### Adjusting the biaxial strain in the (001) plane to set the volume per atom of AlGaO3 (C2/m)

This search aims to find the biaxial strain in the (001) plane at which AlGaO3 (C2/m) attains a volume per atom of 10.011 Å³, to within 0.020 Å³, using PET-MAD-S 1.6 calculations in UPET 0.3.1. Because the runs could be performed only at -3, -2, -1 and 0 %, the search for the wanted value is restricted to these settings.

We begin at -3 %, which yields 9.589 Å³. The value so far was too low. Because stretching a crystal usually gives it more volume, the next run used -2 %, which gave 9.724 Å³.

A linear estimate from the last two runs points to about +0.1 %, so we run at 0 %, the closest available setting, and obtain 10.010 Å³. The result falls within the tolerance, which ends the search after three runs.